# Finding the share of Al replaced by Sn that gives Al2Cu (I4/mcm) a target density

We look for the share of Al replaced by Sn at which Al2Cu (I4/mcm) has a density of 7.975 g/cm³, within 0.200 g/cm³, using PET-OMat-S calculations in UPET 0.3.1. Calculations are available only at the following settings: 0, 25, 50, 75 and 100 %.

The first run, at 25 %, gives 5.508 g/cm³. Since the result is too low and one run cannot tell the direction, a second run follows at 75 %. It gives 7.143 g/cm³. The last step went the right way but not far enough, so 100 % comes next. It gives 7.861 g/cm³. This lies within the tolerance of the target, so the search ends after three runs.